Using LAK in VASP 6.6.1, the minimum direct gap is calculated for one candidate after another, in order to find which of 9 crystals of two elements reaches 4.3 eV within 0.1 eV. All calculations use crystal structures that had previously been relaxed with PBEsol.

The following table gives the mean atomic mass of all candidates, as known beforehand.

| candidate | mean atomic mass (u) |
|---|---|
| BeTe (wurtzite) | 68 |
| MgO (P6_3/mmc) | 20 |
| Sb2O3 (Pccn) | 58 |
| Ga2Se3 (Cc) | 75 |
| Ta2S5 (Pmmn) | 75 |
| CaTe (rock salt) | 84 |
| SnO2 (P3_221) | 50 |
| Cr2O3 (R-3c) | 30 |
| Al2O3 (C2/m) | 20 |

The choice is guided by earlier results for crystals of two elements: where the mean atomic mass is higher, the minimum direct gap mostly takes a smaller value. For Sb2O3, the first candidate, the calculation gives 2.4 eV. The value is too low. Taking MgO next, whose mean atomic mass is 20 u and thus lower, gives 4.3 eV. The target is reached with MgO, whose result is 4.3 eV. This required two runs.